I had 10 sheets that contain sulfur and wanted one with an electron affinity of 4.03 eV, give or take 0.10 eV. Using revPBE in GPAW, I calculated the electron affinity for one candidate after another. Before these calculations, I had relaxed the crystal structures with PBEsol.

For each candidate, the band gap is known from earlier calculations. Here are the values.

```
candidate  band gap (eV)
HfMoSnS6            0.25
BePS3               2.18
HfS2                1.16
SnSO4               4.51
HfSn2S6             1.11
MoS2                1.78
ZrSnS4              0.36
HfSnS4              0.31
ZrHfS4              1.14
PbSO4               3.95
```

For sheets that contain sulfur, earlier results show a clear tendency: a larger band gap mostly comes with a smaller electron affinity. I let this guide the choice.

First up is BePS3, with an electron affinity of 3.72 eV. Since the value is too low, I chose MoS2, with a band gap of 1.78 eV, which is smaller. The result is 4.05 eV. This crystal fits the target of 4.03 eV, and I stopped there after two runs.